The task is to find the pressure at which TiRu (CsCl type) has a mean nearest-neighbour distance of 2.643 Å, within 0.001 Å, using r2SCAN calculations in VASP. Here the choice is restricted: a run can be set up at 0, 2, 4 and 6 GPa, but nowhere else.

Starting at 0 GPa, the calculation gives 2.658 Å.

It is well established that pressure usually brings the atoms closer together. Given that the current value is too high, 2 GPa is the natural next choice, and it yields 2.651 Å.

A straight line through the last two runs reaches the target at about 4.3 GPa. The nearest available setting is 4 GPa, which gives 2.643 Å.

This lands close enough to the target of 2.643 Å, and the search stops there.